## Identifying a crystal with a prescribed density among crystals of space group R3m that contain chlorine

This section searches 11 crystals of space group R3m that contain chlorine for one whose density equals 4.5 g/cm³, allowing a deviation of 0.1 g/cm³. Each candidate is calculated separately in VASP 6.6.1 with PBE+D3(BJ). Each candidate is listed below together with its mean atomic mass, which is already known.

```
candidate    mean atomic mass (u)
AlCuNCl                      35.0
TaAsCl                       97.1
LaNbN2Cl2                    55.1
ScCuAsCl                     54.7
RbKSeBr3Cl3                  61.1
AlAgNCl                      46.1
AlAuNCl                      68.4
YInCl2                       68.7
MgCuPCl                      38.6
NiBrCl                       58.0
YZrCl2                       62.8
```

Among crystals of space group R3m that contain chlorine, a higher mean atomic mass has generally been found to accompany a higher density in earlier results. The selection of candidates is guided accordingly.

For AlAuNCl, the first crystal considered, the density comes out as 5.9 g/cm³.

This value is too high, so a crystal with a lower mean atomic mass is considered next: ScCuAsCl, whose mean atomic mass is 54.7 u. It gives 4.1 g/cm³.

A linear estimate from the last two results puts the target near a mean atomic mass of 57.7 u. The closest remaining candidate is NiBrCl (58.0 u), which yields 4.5 g/cm³.

The result matches the target of 4.5 g/cm³ within the tolerance, so this crystal is identified as the one sought.